Aim of these runs: find the share of Ag replaced by In at which the volume per atom of Ag (hcp) comes to 17.60 Å³ within 0.50 Å³. Method: HSE06, program: the unnamed code. The settings available to me are 0, 37.5, 50, 87.5 and 100 %, and no others.

Run 1, at 37.5 %, gives 19.56 Å³. That is too high, and one run does not tell me which way to move, so I try 50 % next. It gives 20.68 Å³. From a straight line through the last two runs the target should lie at about 16 %. At 0 %, the closest I can use, I get 17.79 Å³. That is inside the tolerance, and I need no further runs.